**Searching among crystals that contain tantalum for a prescribed Young's modulus**

Among 10 crystals that contain tantalum, a crystal with a Young's modulus of 92.70 GPa within 5.00 GPa is sought. The candidates are calculated one after another with PET-MAD-S 1.6 in UPET.

Earlier calculations provide the formation energy for each candidate, as summarized below.

```
candidate         formation energy (eV/atom)
TaNbP2 (P-6m2)                        −1.068
TaSi4Ge4C (R3m)                        0.332
TaMoN2 (Pmm2)                         −0.892
TaNbGeSe (P1)                         −0.502
TaRuP2 (Pmm2)                         −0.629
ZrTaSi2 (P2_1/m)                      −0.728
TaNbVCN2 (Amm2)                       −0.916
TaNb5AsP5 (Cm)                        −1.040
TaAsP (Cm)                            −0.623
Ta3Si5Ge (C2)                         −0.408
```

For crystals that contain tantalum, it is known from earlier results that the Young's modulus is mostly lower where the formation energy is higher. This relation served as a guide in the search.

The first candidate is TaNbP2, for which a Young's modulus of 279.84 GPa is obtained. The value is too high, and Ta3Si5Ge, having a higher formation energy of −0.408 eV/atom, is therefore examined. It gives 315.06 GPa. For Ta3Si5Ge, the result departs from the target rather than approaching it, which shows that the formation energy does not fully determine the outcome. The search proceeds. To lower the result, a crystal with a higher formation energy is selected: TaSi4Ge4C (0.332 eV/atom). Its calculation yields 89.25 GPa. This crystal is therefore the one that was sought, and the search was concluded after three runs.